This search goes through 9 crystals that contain aluminium to find one with an effective electron mass of 0.05 mₑ within 0.01 mₑ. The calculations use r2SCAN+D3(BJ)-ATM in the unnamed plane-wave code, one crystal at a time. Earlier calculations provide the band gap for every candidate, as summarised below.

| candidate | structure | band gap (eV) |
|---|---|---|
| ScAlIn2N4 | Fmmm | 1.659 |
| BaZrAl2O6 | R32 | 3.544 |
| Sc3Al3Ga3In2BN12 | P3 | 2.116 |
| ZnAlPS | R3m | 2.544 |
| AlIn5N6 | P31m | 0.634 |
| Al3Sb2As | P3m1 | 0.720 |
| AlGa5In2As8 | I-4m2 | 0.768 |
| Al2O3 | Pna2_1 | 6.052 |
| MgZnAl4O8 | F-43m | 5.323 |

The choice of candidates is guided by earlier results for crystals that contain aluminium, in which a larger band gap mostly came with a larger effective electron mass.

Starting with ZnAlPS, we obtain an effective electron mass of 0.37 mₑ. That is above the target, so we choose AlGa5In2As8, whose band gap of 0.768 eV is smaller. It gives 0.05 mₑ. This is the crystal that was looked for, so the search ends here.